We sought, among 9 crystals of four elements, a crystal with a formation energy of −2.0636 eV/atom, within 0.0700 eV/atom. The formation energy was calculated for one candidate at a time with PBEsol in VASP. The volume per atom of each candidate, as known from earlier calculations, is listed in the table below.

```
candidate             volume per atom (Å³)
MgZnSn2O4 (Pm)                        14.4
Cs6ZnCuCl10 (I-42m)                   33.1
ReWTeSe9 (P3m1)                       24.7
Mg4Te2SeS (C2/m)                      22.2
Y2Sc2InN5 (R3m)                       12.7
CaTa2Bi2O9 (I4/mmm)                   13.2
LaCo3B4O12 (R32)                       9.2
GaCuHg2Te4 (I-4)                      30.4
Li2La2Si2Ge (Cmc2_1)                  20.6
```

For crystals of four elements, earlier calculations indicate that the formation energy is mostly higher where the volume per atom is larger. This relation informed the order in which candidates were examined.

The calculation for GaCuHg2Te4, the first candidate, gives −0.1905 eV/atom. Being above the target, this result points to a smaller volume per atom. Y2Sc2InN5, with 12.7 Å³, was therefore calculated next and gives −1.5187 eV/atom. Since the result is too high, a candidate with a smaller volume per atom was selected, namely LaCo3B4O12 (9.2 Å³), which gives −2.0548 eV/atom. This crystal is therefore the one sought, and the search ends here.